Share of Ge replaced by P as a means of setting the lattice parameter c of GeSn (R-3m)

At which share of Ge replaced by P does the lattice parameter c of GeSn (R-3m) attain 20.9513 Å, within a tolerance of 0.1000 Å? This question is addressed by PET-MAD-S 1.6 calculations in UPET 0.3.1. Calculations could be carried out only at 0, 7.14, 12.5 and 25 %.

An initial calculation at 0 % yields 21.2056 Å.

A result that is too high at the outermost setting leaves only one direction open. The subsequent run therefore used 12.5 %, for which the value was 21.1746 Å.

The last step went in the right direction but not far enough, so the next run is made further on, at 25 %. It gives 20.6970 Å.

With the target of 20.9513 Å falling between the results for 12.5 % and 25 %, and no further setting available between them, the search ends without a result inside the tolerance. The nearest value, 21.1746 Å, is obtained for 12.5 %. By linear interpolation, the target would correspond to approximately 18.3 %.